This section searches 8 crystals of space group Cm that contain phosphorus for a band gap of 1.20 eV, with a tolerance of 0.10 eV. Each candidate is calculated in turn with PBEsol using CP2K. The mean nearest-neighbour distance of the candidates, as obtained in earlier calculations, is summarised in the following table.

| candidate | mean nearest-neighbour distance (Å) |
|---|---|
| Al8In2As5P5 | 2.43 |
| KPH2SeO3 | 1.54 |
| KPH2SO3 | 1.51 |
| NbWAsP3 | 2.45 |
| Al8In2Sb5P5 | 2.48 |
| KPTeH2O3 | 1.57 |
| Al3Ga2InP6 | 2.38 |
| Al2Ga3InP6 | 2.38 |

For crystals of space group Cm that contain phosphorus, earlier results indicate that the mean nearest-neighbour distance and the band gap mostly move in opposite directions: a larger mean nearest-neighbour distance tends to accompany a smaller value of band gap. The choice of candidates follows this.

First, NbWAsP3 is calculated, giving a band gap of 0.00 eV. This result is too low, so the next candidate has a smaller mean nearest-neighbour distance: Al2Ga3InP6, with 2.38 Å. It gives 1.22 eV. This is the crystal that was looked for, and the search ends.